**GdBi2ClO4 (P4/mmm): solving for the biaxial strain in the (001) plane at a wanted density**

Target: density of GdBi2ClO4 (P4/mmm) equal to 8.559 g/cm³ within 0.020 g/cm³, varying biaxial strain in the (001) plane. Method HSE06, code unnamed. The setting can only take the values -3, -2, -1 and 0 %.

The initial calculation at 0 % gives 8.234 g/cm³. Current result: too low. Stretching a crystal usually lowers its density, so the correction points one way, and -2 % is the next run. It gives 8.455 g/cm³. A straight-line estimate through the last two runs gives about -2.9 %. Running the nearest setting, -3 %, yields 8.567 g/cm³. That is within the tolerance of the target, so the search stops here after three runs.